Which biaxial strain in the plane normal to [001] gives MoS2 (P6_3/mmc) a pressure of 6.11 GPa, within 0.30 GPa? Runs with PBE+D3(BJ) in the unnamed code settle the question. Calculations are available only at the following settings: -3, -2.4, -1.8 and -0.6 %.

A first run is made at -1.8 %. It gives 3.62 GPa. The result is too low, and because stretching a crystal lowers the pressure in it, the next setting is -3 %. It yields 6.30 GPa. The result meets the target of 6.11 GPa within the tolerance, so no further run is needed. The search took two runs.